**Finding the strain along [11-20] under uniaxial stress that gives Ga3InSe4 (P3m1) a chosen minimum direct gap**

The strain along [11-20] under uniaxial stress is varied until the minimum direct gap of Ga3InSe4 (P3m1) comes to 0.358 eV, within 0.020 eV. The runs use revPBE+D3(BJ) in SIESTA 5.4.2. The search is limited to the settings -2.4, -1.2, 0, +1.2 and +2.4 %, since runs are possible there and nowhere else.

The first setting is 0 %, and it gives 0.563 eV. The value lies above the target. Since the direction is not yet known, a second run follows at −1.2 %. It gives 0.651 eV. A straight line through the last two runs reaches the target at about +2.8 %. The nearest available setting is +2.4 %, which gives 0.370 eV. This is within the tolerance, and the search ends after three runs.